### Finding the pressure that gives Ta3Nb5N8 (Pm) the wanted lattice parameter a

To find the pressure that brings the lattice parameter a of Ta3Nb5N8 (Pm) to 5.0893 Å, within a tolerance of 0.0040 Å, a sequence of PET-OMAD-S calculations was run with UPET. Only the settings 0, 4, 8 and 16 GPa are accessible to the calculations, which restricts the comparison to these points.

At 0 GPa, the initial calculation yields 5.1135 Å. The result so far was too high, and since pressure usually shortens the lattice parameters, the next run used 4 GPa, which gave 5.0917 Å. The search is complete after two runs: 4 GPa gives 5.0917 Å, which meets the target.